**Required share of C replaced by Ge for a target lattice parameter a in C (diamond)**

This memo tracks a search on C (diamond). The share of C replaced by Ge is varied until the lattice parameter a is 4.952 Å within 0.100 Å. All runs use AM05 in VASP 6.6.1. Runs are possible at 0, 12.5, 50, 75 and 100 % only.

The first run is at 12.5 %. It gives 3.850 Å.

Too low, and one point cannot show the trend. Second run at 75 %: 5.154 Å.

The target lies between the results at 12.5 % and 75 %. Next is 50 %, between them. It gives 4.593 Å.

No available setting hits the target. 4.952 Å lies between the results of the adjacent settings 50 % and 75 %, and both are outside the tolerance. The nearer one is 75 %, at 5.154 Å. A linear estimate places the target at about 66 %.

Table of all runs, in the order performed:

| share replaced (%) | a (Å) |
|---|---|
| 12.5 | 3.850 |
| 75 | 5.154 |
| 50 | 4.593 |